Crystals that contain carbon: screening for a given minimum direct gap

This page records a search among 9 crystals that contain carbon for a minimum direct gap of 2.275 eV (tolerance 0.200 eV). Calculations were done one by one with r2SCAN in VASP. All structures come from an earlier relaxation with PBEsol. The candidates, with their known mean atomic mass:

| candidate | structure | mean atomic mass (u) |
|---|---|---|
| GeC2O6 | C222 | 21.41 |
| Al5C3N | P6_3mc | 20.55 |
| Ga4C3 | R-3m | 44.99 |
| Sc2CF2 | P-3m1 | 27.98 |
| SiC2O6 | C222 | 16.46 |
| CdCN2 | I-42d | 38.11 |
| SnC2O6 | C222 | 26.53 |
| CO2 | P3_121 | 14.67 |
| ZrCO4 | I4_1/amd | 27.87 |

Earlier results for crystals that contain carbon show that those with a higher mean atomic mass mostly have a smaller minimum direct gap. I used this to guide the choice.

For GeC2O6, the first one I calculated, the minimum direct gap is 4.986 eV.

Since the result is above the target, I picked CdCN2, with a higher mean atomic mass of 38.11 u. Its result is 3.195 eV.

That is too high, so next is a crystal with a higher mean atomic mass: Ga4C3, with 44.99 u. It gives 1.491 eV.

After three runs, the search ends without a match. Going by the results so far and the rule I used to pick candidates, the crystal I am after should have a mean atomic mass between 38.11 u and 44.99 u, but none of the untried candidates falls in that range. The closest I got was Ga4C3, at 1.491 eV.